Which of 9 films that contain aluminium has an ionisation energy of 5.1 eV, within 0.1 eV? The ionisation energy is calculated for one candidate at a time. The calculations use BLYP in SIESTA 5.4.2. The crystal structures were relaxed beforehand with PBE.

Earlier calculations give the band gap of each candidate. The table lists them.

```
candidate          crystal structure                     film  band gap (eV)
ScAl2N3(10-10)                 P-3m1                    9.1 Å           1.33
Al2O3(100)                      C2/m                    5.8 Å           4.36
AlGaIn2N4(010)                    Cm                    8.4 Å           0.93
MgAlGaO4(11-20)                  R3m                    4.8 Å           2.72
AlGaO3(100)                        –  12 Å, Al at the surface           3.00
ScAlGa2O6(100)                     –  12 Å, Sc at the surface           3.36
Al2Ga3AsP4(11-20)                R3m                    7.9 Å           1.41
AlGa2InO6(100)                     –  12 Å, In at the surface           2.32
YAlO3(11-20)                    R-3c                   10.6 Å           4.14
```

Earlier results for films that contain aluminium show a trend. Those with a larger band gap mostly have a higher ionisation energy. This guides the choice.

The first calculation is for ScAl2N3(10-10). It gives an ionisation energy of 3.7 eV. The value falls short. So the search moves to a larger band gap. Next is MgAlGaO4(11-20), with 2.72 eV. It yields 6.2 eV. A linear estimate from the last two results gives a band gap of about 2.11 eV. AlGa2InO6(100) is nearest among those left. Its band gap is 2.32 eV, and it gives 6.5 eV. AlGa2InO6(100) shows the limits of the guide. Its result is further from the target. The band gap does not explain everything. The search goes on. A smaller band gap is needed, and Al2Ga3AsP4(11-20) (1.41 eV) is calculated next, returning 5.0 eV. This is the crystal we were looking for.